Finding the biaxial strain in the (010) plane that gives ZrWMo2N4 (P2/m) a wanted density

Question: at what biaxial strain in the (010) plane is the density of ZrWMo2N4 (P2/m) equal to 10.29 g/cm³, within 0.02 g/cm³? Method: PBE calculations with SIESTA. Keep in mind that runs can be done at -2, -1, 0, +1 and +2 % and nowhere in between.

The search begins at 0 %, which gives 10.18 g/cm³.
The current value is too low. Since stretching a crystal usually lowers its density, we choose -1 %, and the result is 10.30 g/cm³.
That is close enough to the target of 10.29 g/cm³, and we are done after two runs.